For Tl2O (single layer), we looked for the biaxial strain in its plane at which the band gap was 1.108 eV, give or take 0.010 eV. We ran PBE in ABINIT at one setting after another. We restricted ourselves to -3, -1.5, 0, +1.5 and +3 %, because no calculations could be carried out at any other setting.

We began with a run at 0 %, which gave 1.046 eV.

We were below the target and did not yet know the direction, so we tested −3 %. The result was 0.869 eV.

We drew a straight line through the last two results. It crossed the target at about +1.1 %, so we ran the nearest available setting, +1.5 %, and got 1.111 eV.

This met the target of 1.108 eV within the tolerance, so we stopped.